Finding the share of Mo replaced by Fe that gives MoC (WC type) the wanted distance to the site's neighbours

To find out at which share of Mo replaced by Fe the distance to the site's neighbours of MoC (WC type) equals 2.1912 Å within 0.0040 Å, a series of MACE-MPA-0 runs was made in MACE 0.3.16. Runs exist for 0, 5.56, 12.5 and 25 % and for no other settings.

At 12.5 %, the first result is 2.1156 Å.
The target is higher than that, but one point isn't enough to know which way to go. A run at 5.56 % gives 2.1274 Å.
Right direction, too small a step. A run further along, at 0 %, comes out at 2.1930 Å.
This is close enough to the target of 2.1912 Å, and the search ends after three runs.
By interpolation between runs, the setting for exactly 2.1912 Å is about 0.15 %.

Below is every run from this entry, sorted by when it was made.

\begin{tabular}{lr}
\hline
share replaced (\%) & mean distance to neighbours (Å) \\
\hline
12.5 & 2.1156 \\
5.56 & 2.1274 \\
0 & 2.1930 \\
\hline
\end{tabular}